### Picking a crystal with a given minimum direct gap from crystals of three elements

This search goes through 8 crystals of three elements to find one with a minimum direct gap of 3.2 eV, within 0.2 eV. The minimum direct gap is calculated for one candidate at a time, using PBE in CP2K 2026.2. The crystal structures had been relaxed with r2SCAN before these calculations. Known mean atomic mass of the candidates:

| candidate | structure | mean atomic mass (u) |
|---|---|---|
| ZrCoBi | half-Heusler | 119.7 |
| BaSrF4 | P4/nmm | 50.2 |
| AlB3N4 | P-4m2 | 14.4 |
| Al2SiO5 | C2/c | 20.3 |
| HfSi3O8 | Fmm2 | 32.6 |
| Zn5Te4Se | Imm2 | 91.6 |
| TaNO | P2_1/c | 70.3 |
| SiGe3O8 | C2/m | 31.2 |

Earlier results for crystals of three elements show that those with a higher mean atomic mass mostly have a smaller minimum direct gap. We use that to pick the next candidate.

The first candidate is Zn5Te4Se, and its minimum direct gap comes out as 1.0 eV. Too low, so the next candidate should have a lower mean atomic mass. We take BaSrF4 (50.2 u) and get 6.8 eV. From the last two results, a straight line suggests a mean atomic mass of about 75.9 u. Among the remaining crystals, TaNO with 70.3 u is closest. It gives 2.2 eV. The search ends here. From the numbers so far and the rule guiding the search, the crystal we want needs a mean atomic mass somewhere between 50.2 u and 70.3 u. None of the candidates still untested falls in that range, so we are stopping. The best we saw was TaNO, with 2.2 eV.